At which biaxial strain in the (001) plane does the in-plane stress of Nb4CN2 (I4/mmm) reach 5.90 GPa, within 0.70 GPa? We answer this with PET-OMAD-S calculations in UPET. The available runs cover -1.5, -0.75, +0.75 and +1.5 %, and no other settings.

Our first run is at -0.75 %. The result is -4.33 GPa. At this point the result is too low, and more stretching needs more tensile stress. The search therefore continues with +1.5 %, which yields 7.72 GPa.

The target lies between the results at -0.75 % and +1.5 %, so the next run is at +0.75 %, between the two. It gives 4.03 GPa. The target of 5.90 GPa sits between the results for +0.75 % and +1.5 %, but no setting lies between these two, and neither result is within the tolerance. The closest is +1.5 %, with 7.72 GPa. A straight line through both results hits the target at about +1.13 %.